The aim is a density of 10.51 g/cm³ for Pd7Se2 (P2_1/c), within 0.01 g/cm³. The biaxial strain in the (010) plane required is searched for with PET-OMat-S in UPET. No settings other than -3.6, -2.4, -1.2 and 0 % were considered in the runs.

A first run at 0 % gives 10.35 g/cm³. The result is too low, and stretching a crystal usually lowers its density. The next setting is therefore −1.2 %, for which 10.43 g/cm³ is obtained.

A straight line through the last two runs reaches the target at about −2.4 %. The nearest available setting, −2.4 %, gives 10.51 g/cm³. With this, the tolerance is satisfied. In total, three runs were made.

The runs are summarised in the following table, in the order in which they were carried out.

| strain (%) | density (g/cm³) |
|---|---|
| 0 | 10.35 |
| −1.2 | 10.43 |
| −2.4 | 10.51 |